We now use GPAW and PBE to find out at what pressure the mean nearest-neighbour distance of B5As3N2 (Imm2) comes to 1.7482 Å, allowing a tolerance of 0.0020 Å. Only the following settings are available for the runs: 0, 4, 8, 12 and 16 GPa.

At 0 GPa, the first run comes out at 1.7591 Å. At the moment the value is too high. It helps to recall that pressure usually brings the atoms closer together. Following this, we choose 4 GPa, and the result is 1.7474 Å. This is within the tolerance, so the search ends here.